### Among crystals that contain gadolinium, a crystal with a given volume per atom

Here 9 crystals that contain gadolinium are searched for a volume per atom of 12.4 Å³, within 0.2 Å³, with one candidate at a time calculated by PBE+U in VASP. The following table gives the known mean atomic mass of each candidate.

| candidate | structure | mean atomic mass (u) |
|---|---|---|
| GdMn4Si2 | Pnnm | 62 |
| Li5GdO4 | Pmmn | 26 |
| GdRh2As2 | P4/nmm | 103 |
| KGd2Cu3S5 | Cmcm | 64 |
| LiGd2RuO6 | P2_1/c | 52 |
| GdOs2As2 | P4/nmm | 138 |
| GdNi8Si3 | C2/c | 59 |
| Ba2GdMoO6 | P-1 | 62 |
| GdPt2P2 | P4/nmm | 122 |

Since earlier results for crystals that contain gadolinium show a higher mean atomic mass mostly going with a larger volume per atom, the candidates are chosen accordingly.

1. The first candidate is LiGd2RuO6, and its volume per atom comes out as 11.8 Å³.
2. That is too low, so a crystal with a higher mean atomic mass comes next: GdNi8Si3, whose mean atomic mass is 59 u. It gives 12.3 Å³.

Since this is within the tolerance of the target value, this crystal is the one that was looked for, found after two runs.